This section describes a search over 11 crystals of space group P4_2/mnm that contain oxygen. The target is a maximum zone-centre phonon frequency without LO shift of 768 cm⁻¹, with a tolerance of 20 cm⁻¹, and each maximum zone-centre phonon frequency without LO shift is computed with PET-OMAD-S in UPET, one candidate at a time. Below are the candidates together with their known mean atomic mass.

| candidate | mean atomic mass (u) |
|---|---|
| CuO | 39.77 |
| ZnO | 40.69 |
| SiO2 | 20.03 |
| TiO2 | 26.62 |
| WO2 | 71.95 |
| GeO2 | 34.88 |
| BeO | 12.51 |
| CdO | 64.20 |
| SnO2 | 50.24 |
| MgO | 20.15 |
| HfO2 | 70.16 |

In crystals of space group P4_2/mnm that contain oxygen, as earlier results show, the maximum zone-centre phonon frequency without LO shift mostly decreases as the mean atomic mass becomes higher. This served as our guide in the search. The first candidate is CuO, and its maximum zone-centre phonon frequency without LO shift comes out as 534 cm⁻¹. Since the value is too low, the next choice is BeO, with a lower mean atomic mass of 12.51 u. Its result is 963 cm⁻¹. The next candidate is chosen with a straight line through the last two results, which meets the target at a mean atomic mass of about 24.90 u. This is closest to TiO2 (26.62 u), which gives 779 cm⁻¹. This is within the tolerance of the target value, so this crystal is the one we wanted and no further candidates need to be checked.